Objective: find the share of S replaced by Se at which the volume per atom of ZnS (rock salt) reaches 17.57 Å³ within 0.10 Å³. Each run is an r2SCAN calculation in the unnamed plane-wave code. Runs are available only at the following settings: 0, 16.7, 50, 83.3 and 100 %.

First run: setting 0 %, result 16.21 Å³.

Run 1 was made at an extreme setting, and its result was too low. The search therefore continues on one side only, with 50 %. Result: 17.54 Å³.

The tolerance is met. No further runs are made.